At which pressure does the mean nearest-neighbour distance of Ba2ZrTiO6 (Fm-3m) come to 2.174 Å, within 0.002 Å? I tried to answer this with PBE calculations in CP2K. The settings available to me were limited to 0, 2.5, 5, 7.5 and 10 GPa.

I began with 0 GPa, which gives 2.207 Å.
So far the value was too high. It is well established that pressure usually brings the atoms closer together, so the next setting to try was 5 GPa, and it gave 2.184 Å.
Drawing a straight line through the last two results, I expect the target near 7.2 GPa. I ran the closest available setting, 7.5 GPa, and got 2.174 Å.
This is within the tolerance, so the search is over.

Here is the full record of those runs, in the order they were made.

```
pressure (GPa)  mean nearest-neighbour distance (Å)
0                                             2.207
5                                             2.184
7.5                                           2.174
```